Using LDA in GPAW, runs at several settings of biaxial strain in the (0001) plane are made until the band gap of AlGaBAs3 (P3m1) lies within 0.007 eV of 0.370 eV. At settings other than -0.8, 0, +0.8 and +1.6 %, no runs are possible.

The first run, at 0 %, gives 0.324 eV. Too low so far. A second run at -0.8 %, needed to see the direction, gives 0.372 eV. Since this lies within the tolerance of the target value, no further runs are needed.